### Searching crystals that contain copper for a chosen maximum zone-centre phonon frequency without LO shift

Target: a maximum zone-centre phonon frequency without LO shift of 246.1 cm⁻¹, within 9.0 cm⁻¹. The candidates are 10 crystals that contain copper. We run PBE calculations in SIESTA, one crystal after another.

The mean atomic mass is already known for every candidate. It is listed below.

| candidate | mean atomic mass (u) |
|---|---|
| Co2CuMo (P4/mmm) | 69 |
| RbKCu2O3 (R-3m) | 43 |
| Mg2ZnCu3 (R-3m) | 51 |
| Cu3Ru (Fm-3m) | 73 |
| CuPbO2 (P4/mmm) | 76 |
| Cu2AgPd (P4/mmm) | 85 |
| Cu3Ag3Sn2 (Pm) | 94 |
| NiCuPt (half-Heusler) | 106 |
| CuPt (R-3m) | 129 |
| Li2InCu (Heusler) | 48 |

In earlier results for crystals that contain copper, candidates whose mean atomic mass is higher mostly have a maximum zone-centre phonon frequency without LO shift that is lower. We rely on this when choosing. First up is RbKCu2O3, with a maximum zone-centre phonon frequency without LO shift of 703.2 cm⁻¹. Above target. The next choice is CuPt, with a higher mean atomic mass of 129 u. Its result is 241.9 cm⁻¹. This is the crystal the search was after. It took two runs to find it.